## The minimum direct gap of crystals of space group I-42d: a search for a set value

The task is to find a crystal with a minimum direct gap of 1.10 eV, within 0.10 eV. There are 9 crystals of space group I-42d to choose from. We calculate them one by one with TM in VASP 6.6.1. The formation energy of every candidate is known from earlier calculations. Here they are.

| candidate | formation energy (eV/atom) |
|---|---|
| InAgS2 | -0.40 |
| GaAgTe2 | -0.18 |
| SrSiAs2 | -0.66 |
| ZnGeAs2 | -0.10 |
| SiS2 | -0.75 |
| ZnGeP2 | -0.15 |
| ZnGeSb2 | 0.07 |
| LiInS2 | -1.01 |
| GeS2 | -0.43 |

The formation energy helps us here. In earlier results for crystals of space group I-42d, crystals with a higher formation energy mostly had a smaller minimum direct gap.

We start with SiS2. The result is 3.09 eV.

The value is above the target. Next comes ZnGeAs2, whose formation energy is higher at -0.10 eV/atom. The result is 0.56 eV.

The straight line through the last two results reaches the target at a formation energy of about -0.24 eV/atom, and GaAgTe2 (-0.18 eV/atom) is closest among those left. It gives 0.65 eV.

Linear estimate puts the formation energy at about -0.58 eV/atom, so SrSiAs2 (-0.66 eV/atom) is next. It gives 0.77 eV.

No crystal was found. The wanted formation energy lies between -0.75 eV/atom and -0.66 eV/atom, judging by the results and the rule that guided the search. The untried candidates all fall outside this range. The closest was SrSiAs2, with 0.77 eV.